### A search among films that contain sulfur for a chosen ionisation energy

Using LDA in GPAW, I calculated the ionisation energy for one candidate at a time, to find which of 13 films that contain sulfur reaches 3.85 eV within 0.10 eV. The table below lists the mean nearest-neighbour distance of each candidate, as known from earlier calculations.

| candidate | crystal structure | film | mean nearest-neighbour distance (Å) |
|---|---|---|---|
| Na2S(110) | antifluorite | 6.8 Å | 2.7060 |
| PbS(001) | – | 15 Å, Pb at the surface | 2.7943 |
| Ge5Te4S(010) | Cm | 8.1 Å | 2.6537 |
| NaLuS2(11-20) | R-3m | 7.6 Å | 2.5770 |
| SrCa2S3(001) | – | 9 Å, Ca at the surface | 2.8262 |
| AgGaS2(110) | I-42d | 4.0 Å | 2.2671 |
| Ba2SrS3(001) | – | 9 Å, Ba at the surface | 2.9542 |
| BaSnS2(010) | P2_1/c | 11.9 Å | 2.6614 |
| Ga2S3(100) | Imm2 | 7.3 Å | 2.2195 |
| PdPtSe2S2(010) | P2_1/c | 5.6 Å | 2.2632 |
| Zn2SeS(11-20) | P3m1 | 5.8 Å | 2.2837 |
| K2S(111) | antifluorite | 8.3 Å | 3.1056 |
| BeGaAgS3(100) | P-1 | 9.7 Å | 2.1543 |

The search was guided by a trend seen in earlier results for films that contain sulfur, namely that a larger mean nearest-neighbour distance mostly comes with a lower ionisation energy.

The search began with PdPtSe2S2(010), which gave 5.37 eV. That is too high, so I took a crystal with a larger mean nearest-neighbour distance next: Na2S(110), with a mean nearest-neighbour distance of 2.7060 Å. It gave 4.72 eV. To bring the value down, the next crystal needed a larger mean nearest-neighbour distance. I took Ba2SrS3(001), with 2.9542 Å, and the result was 3.81 eV. That result identifies the crystal I was looking for, and no further candidates were examined.